Uniaxial strain along z as a handle on the band gap of GaAs (zinc blende)

We look for the uniaxial strain along z at which GaAs (zinc blende) has a band gap of 0.18 eV, within 0.02 eV, using PBEsol in the unnamed code. Keep in mind that runs can be done only at -3, -2.5, -1.5, -1, -0.5, 0, +0.5, +1, +1.5, +2, +2.5 and +3 %.

At +2 %, the first result is 0.23 eV. We are above the target and cannot yet tell which way to move, so we run at -0.5 %. The result is 0.44 eV. A straight line through the last two runs reaches the target at about +2.60 %. The nearest available setting is +2.5 %, which gives 0.19 eV. That is within the tolerance, which ends the search after three runs.

The runs described above are listed here in the sequence in which they were done.

```
strain (%),band gap (eV)
2,0.23
-0.5,0.44
2.5,0.19
```